Our question: at what pressure does the lattice parameter c of AlIn2SbAs2 (P3m1) reach 10.542 Å, within 0.020 Å? We answer it with PBE calculations in CP2K. Keep in mind that we cannot pick any setting we like. Runs exist for 0, 2, 4 and 6 GPa and nothing else.

First try: 0 GPa. This gives 10.785 Å.

So far the value is too high. Since pressure usually shortens the lattice parameters, the search moves to 4 GPa. That run gives 10.549 Å.

This is close enough to the target of 10.542 Å. We stop here.